Identifying a crystal with the required formation energy from among crystals of space group R3m that contain sulfur

We require a crystal, from 9 crystals of space group R3m that contain sulfur, whose formation energy is −0.866 eV/atom (tolerance 0.030 eV/atom). Each candidate is calculated in turn with the unnamed plane-wave code at the r2SCAN+D3(BJ) level. The mean atomic mass of each candidate is already known and is listed below.

```
candidate,mean atomic mass (u)
Zn3CdSe2S2,66.3
NbS2,52.3
WTeS,114.5
NbTeS,84.2
Cd5Te2Se2S,100.7
CSO,20.0
Hg5Te2Se2S,144.8
SnTeS,92.8
Zn5Te2Se2S,77.2
```

For crystals of space group R3m that contain sulfur, previous results indicate that the formation energy is mostly higher where the mean atomic mass is higher. The choice of the next candidate follows this trend.

The first calculation, for SnTeS, yields −0.056 eV/atom. Being too high, this points towards a lower mean atomic mass. The candidate NbS2, with a mean atomic mass of 52.3 u, gives −1.280 eV/atom. From the last two results, a linear estimate puts the target at a mean atomic mass of roughly 66.0 u. Among those left, Zn3CdSe2S2 is nearest with 66.3 u. It yielded −0.873 eV/atom. This crystal fits the target, and the search stops here.